To find which of 11 crystals of the NiAs type has a lattice parameter a of 4.3325 Å within 0.0600 Å, calculations with PBE in GPAW 26.7.0 were carried out candidate by candidate. The following table gives the known mean atomic mass of every candidate.

| candidate | mean atomic mass (u) |
|---|---|
| NiSe | 68.8 |
| YTe | 108.3 |
| NbN | 53.5 |
| AlNi | 42.8 |
| HfSi | 103.3 |
| InSn | 116.8 |
| MnBi | 132.0 |
| GaSe | 74.3 |
| GeSb | 97.2 |
| CdS | 72.2 |
| GaSn | 94.2 |

In the search, use was made of the tendency, seen in earlier results for crystals of the NiAs type, of a higher mean atomic mass to go mostly with a larger lattice parameter a.

First, NiSe was calculated, yielding a lattice parameter a of 3.7030 Å.

Too low a result led to the choice of a crystal with a higher mean atomic mass, namely GeSb (97.2 u), which yielded 4.0065 Å.

By a linear estimate from the two latest results, the target corresponds to a mean atomic mass of about 127.7 u. The closest remaining candidate, MnBi at 132.0 u, yielded 4.3030 Å.

This crystal was therefore identified as the one sought, after three runs.